The task is to find the biaxial strain in the (001) plane at which Ga3InAs4 (P-43m) has a mean nearest-neighbour distance of 2.4927 Å, to within 0.0020 Å. The mean nearest-neighbour distance is calculated with PBEsol in the unnamed plane-wave code. Only the settings -2.4, -1.2, 0, +1.2 and +2.4 % are available for the runs, so the answer has to be one of these.

We start at −1.2 %. The result is 2.4720 Å. The value so far is too low. Since stretching a crystal usually moves its atoms apart, the next setting to try is 0 %, which gives 2.4828 Å.

A linear estimate based on the last two runs gives about +1.1 %. Running at the nearest setting, +1.2 %, yields 2.4926 Å. The search is therefore complete after three runs, with the result within the tolerance.

Here are all the runs in the sequence in which they were done.

| strain (%) | mean nearest-neighbour distance (Å) |
|---|---|
| −1.2 | 2.4720 |
| 0 | 2.4828 |
| 1.2 | 2.4926 |